**Adjusting biaxial strain in the (010) plane to reach a chosen strain normal to the plane in WMo3S8 (Imm2)**

Using VASP with r2SCAN+D3(BJ), the search determines the biaxial strain in the (010) plane at which the strain normal to the plane of WMo3S8 (Imm2) equals 0.411 %, within a tolerance of 0.080 %. No runs can be made between the listed settings, which are -2, -1, +1 and +2 %.

The initial run is made at −2 % and returns 0.783 %. It is known that a crystal that is stretched in a plane usually gets thinner across it. With the value so far too high, the workflow continues on the side this indicates and calculates +1 %, which yields −0.359 %.

Following a straight line through the previous two runs, the target should lie near −1.0 %. The nearest setting that can be used is −1 %, and it yields 0.385 %. With this, the target of 0.411 % is met within the tolerance, and no further runs are needed.